## Matching a wanted band gap within a set of crystals of space group Cm

We look for a band gap of 0.377 eV, within 0.040 eV, among 12 crystals of space group Cm. Each candidate is calculated separately. The method is PBE, the program VASP. The formation energy of every candidate is known from earlier calculations. Here they are.

```
candidate       formation energy (eV/atom)
GeSnSb4S8                          −0.2003
Al3Sb2P                            −0.2704
LaY2AlO6                           −3.2421
Si3C2                               0.4267
Zn2Cd3Te2Se2S                      −0.5535
GeSnSb2Te4Se                       −0.1292
Ge2Sb2Te4S                         −0.0701
SrCaSnPbO6                         −1.9599
ScAlGa4As6                         −0.4172
Al3InAs3N                          −0.2730
MgSn2Pb2Te2Se3                     −0.5257
Ti7NiSi8                           −0.6390
```

We choose the next candidate with a rule from earlier results. For crystals of space group Cm, the band gap is mostly smaller when the formation energy is higher.

The first candidate is GeSnSb2Te4Se. Its band gap comes out as 0.000 eV.

This lies below the target. So we move to a lower formation energy. Zn2Cd3Te2Se2S has −0.5535 eV/atom and gives 0.384 eV.

It is within the tolerance, so the search ends with this crystal.